Goal: a band gap of 1.370 eV for In2TeS (Pmn2_1), within 0.010 eV, by choice of strain along [001] under uniaxial stress. The runs are done with r2SCAN in the unnamed code. Only the settings -1, 0, +1 and +2 % are available for runs.

At 0 %, the first calculation yields 1.458 eV. Since the value is too high and the direction is unknown, we try +1 %. This gives 1.365 eV.

The value is close enough to the target, so the search ends after two runs. Interpolated between the runs, 1.370 eV corresponds to about +0.95 %.